## Adjustment of shear strain between [1-100] and [11-20] to reach a target minimum direct gap in MoTeSe (R3m)

Calculations with PBE+D3(BJ) in GPAW are used to find the shear strain between [1-100] and [11-20] at which the minimum direct gap of MoTeSe (R3m) comes to 1.27 eV, to within 0.01 eV. Calculations are available only at 0, +2.25, +4.5 and +6.75 %.

The search begins at 0 %, where the result is 1.30 eV. A value that is too high at the very edge of the range leaves only one direction open. Accordingly, +4.5 % is tried next, with a result of 1.24 eV. The last two results, joined by a straight line, point to about +2.2 %. The nearest available setting is used, at +2.25 %, and gives 1.27 eV. With this result inside the tolerance, the search is complete after three runs.